The strain along [0001] under uniaxial stress at which the volume per atom of BaCl2 (P-62m) comes to 29.882 Å³, within 0.020 Å³, is sought. Calculations were performed with PBE in GPAW. No settings other than -3, -2, -1 and 0 % were considered in the calculations.

The first run, at 0 %, gives 30.163 Å³. The next run used -1 %, which gave 30.025 Å³. This setting was chosen on the side indicated by physics, since stretching a crystal usually gives it more volume and the preceding value was too high.

The last two runs, joined by a straight line, place the target at about -2.0 %. At -2 %, the nearest setting available, 29.891 Å³ is obtained. This value lies within the tolerance, so the search was concluded after three runs.